For NiCu5Sn2 (Amm2), the biaxial strain in the (010) plane is sought that gives a mean nearest-neighbour distance of 2.595 Å to within 0.001 Å. Each setting is evaluated with PET-OMat-S in UPET 0.3.1. Because the runs were restricted to -3, -2, -1 and 0 %, intermediate settings are not considered here.

The first run, at 0 %, gives 2.606 Å. As the result is too high and stretching a crystal usually moves its atoms apart, the search moves to −1 %. That run gives 2.601 Å. A linear estimate based on the last two results gives about −2.2 %. At −2 %, the nearest available setting, the value is 2.595 Å. The result is close enough to the target value of 2.595 Å, so the search ends after three runs.